Using PET-OMat-S in UPET, we calculate the maximum zone-centre phonon frequency without LO shift of one candidate after another from 10 crystals of the CsCl type that contain copper until one comes within 5.00 cm⁻¹ of 207.77 cm⁻¹.

Earlier calculations give the mean nearest-neighbour distance for every candidate, as set out in the following table.

| candidate | mean nearest-neighbour distance (Å) |
|---|---|
| CoCu | 2.4508 |
| ZnCu | 2.5629 |
| TiCu | 2.6638 |
| EuCu | 3.1503 |
| CdCu | 2.7659 |
| HfCu | 2.8004 |
| InCu | 2.8398 |
| MgCu | 2.7214 |
| TaCu | 2.6972 |
| VCu | 2.5653 |

Earlier results for crystals of the CsCl type that contain copper show that those with a larger mean nearest-neighbour distance mostly have a lower maximum zone-centre phonon frequency without LO shift. This guides the choice of the next candidate. The search begins with InCu, for which the calculation gives 118.03 cm⁻¹. The result is below the target. We therefore move to a smaller mean nearest-neighbour distance and take CoCu (2.4508 Å), which gives 265.99 cm⁻¹. The last two results, taken on a straight line, point to a mean nearest-neighbour distance of about 2.6039 Å. We therefore take VCu, whose mean nearest-neighbour distance of 2.5653 Å is nearest, and obtain 205.72 cm⁻¹. This crystal meets the requirement, and the search is complete.